Finding the pressure at which BiSbSe3 (R3m) reaches a chosen density

Using VASP 6.6.1 with PBEsol, several runs were made to find the pressure at which BiSbSe3 (R3m) has a density of 7.6 g/cm³, allowing a difference of 0.1 g/cm³. It should be kept in mind that runs are possible only at 0, 2, 4 and 8 GPa.

The value at 0 GPa, the first setting tried, is 7.3 g/cm³. At this stage the value is too low. Since pressure raises the density, the search moved to 2 GPa, and the calculation there gave 7.6 g/cm³. Since this lies within the tolerance, no further runs are needed.